Among 10 crystals of space group Pmm2 that contain tin, we looked for a crystal whose lattice parameter a came to 4.22 Å, to within 0.05 Å, running SCAN in VASP for one candidate at a time.

The mean atomic mass of every candidate was already known and was listed as follows.

| candidate | mean atomic mass (u) |
|---|---|
| GeSn2Pb | 129 |
| Si2Ge3SnPbC | 76 |
| Si3Ge2SnC2 | 47 |
| InAg5Sn2 | 111 |
| HgSnTeSe | 131 |
| GeSn2C | 81 |
| SiGeSn2 | 85 |
| Si2Ge3Sn2C | 65 |
| SnPbBi2O6 | 84 |
| SiGeSn | 73 |

The choice was guided by earlier results for crystals of space group Pmm2 that contain tin, where those with a higher mean atomic mass mostly also had a larger lattice parameter a.

1. We started with HgSnTeSe, which gave 4.39 Å.
2. With the result above the target, we chose GeSn2Pb, which had a lower mean atomic mass at 129 u, and got 4.53 Å.
3. GeSn2Pb broke the rule of thumb and moved away from the target, so more than mean atomic mass was at play. The search went on. Since the result was above the target, we moved to a lower mean atomic mass and took InAg5Sn2 (111 u), which gave 4.76 Å.
4. The result for InAg5Sn2 moved away from the target, against the rule of thumb, so mean atomic mass was not all that mattered. We went on with the search. With the result above the target, we chose GeSn2C, which had a lower mean atomic mass at 81 u, and got 3.35 Å.
5. That was too low, so the next crystal had a higher mean atomic mass. It was SiGeSn2, with 85 u, and it gave 4.23 Å.

This was the crystal we wanted, so we stopped there.